# Searching among films with (11-20) faces for a crystal with a chosen ionisation energy

Which of 11 films with (11-20) faces has an ionisation energy of 7.16 eV, to within 0.08 eV? The ionisation energy is calculated for one candidate after another with LDA in SIESTA. These results rest on structures relaxed earlier with PBEsol. Earlier calculations already provide band gap for all candidates, summarised in this table.

| candidate | crystal structure | film | band gap (eV) |
|---|---|---|---|
| MgZn2S3(11-20) | P3m1 | 7.7 Å | 2.898 |
| AlB3N4(11-20) | P3m1 | 5.4 Å | 2.404 |
| MgGaInO4(11-20) | R3m | 5.0 Å | 1.546 |
| GeSnTeSe(11-20) | R3m | 4.2 Å | 0.834 |
| NaLi5P2(11-20) | P3m1 | 8.6 Å | 1.002 |
| In2AsP(11-20) | R3m | 8.5 Å | 1.122 |
| ScZnGaO4(11-20) | R3m | 4.9 Å | 2.581 |
| Si3Ge2Sn(11-20) | P3m1 | 8.0 Å, H-capped | 1.120 |
| GeSe(11-20) | R3m | 3.9 Å | 0.862 |
| ScGaO3(11-20) | R3c | 10.3 Å | 3.101 |
| NaNbO3(11-20) | R3c | 11.0 Å | 2.426 |

Earlier results for films with (11-20) faces show that those with a larger band gap mostly have a higher ionisation energy. This guides the choice among the candidates.

A first calculation on NaLi5P2(11-20) yields 3.42 eV. Too low. Next is ScGaO3(11-20), whose band gap of 3.101 eV is larger, with a result of 7.14 eV. Here the result is within the tolerance around the target 7.16 eV, so this is the crystal sought.